## Dependence of the lattice parameter c of Li2AgP (P6_3/mmc) on pressure

This section finds, by r2SCAN calculations in GPAW, the pressure at which the lattice parameter c of Li2AgP (P6_3/mmc) comes within 0.010 Å of 7.470 Å. Calculations are available only at 0, 1.5, 3 and 4.5 GPa.

The first run, at 0 GPa, gives 7.659 Å.

The result is too high. The next setting, 1.5 GPa, was taken on the side indicated by the fact that pressure usually shortens the lattice parameters. It gave 7.560 Å.

A straight line through the last two results puts the target near 2.9 GPa. At 3 GPa, the nearest setting available, the value is 7.471 Å.

The deviation from the target 7.470 Å is within the tolerance, so the search stops here.